Calculations with rev-vdW-DF2, run in VASP 6.6.1, can tell us at which pressure the effective hole mass of Al2GaBN4 (Pmm2) comes to 1.193 mₑ, within a tolerance of 0.040 mₑ. It helps to keep in mind that the calculations cover just 0, 2, 4 and 8 GPa, and nothing beyond these settings.

We begin at 0 GPa, which gives 2.165 mₑ.

The first run already used a setting at one end of the available range, and its result came out too high. That leaves only settings on one side to try, so the next run uses 2 GPa. It gives 1.504 mₑ.

The result has moved toward the target but has not reached it, so we continue to 8 GPa and get 1.111 mₑ.

One of the runs at 2 GPa and 8 GPa is above the target and the other below it. A run at 4 GPa, in between, gives 1.300 mₑ.

The search ends without a match. Between 4 GPa and 8 GPa, which sit next to each other among the available settings, the result passes through 1.193 mₑ, but neither run lands close enough. Of the two, 8 GPa comes nearest, at 1.111 mₑ. Interpolating in a straight line suggests the target would be reached at about 6.3 GPa.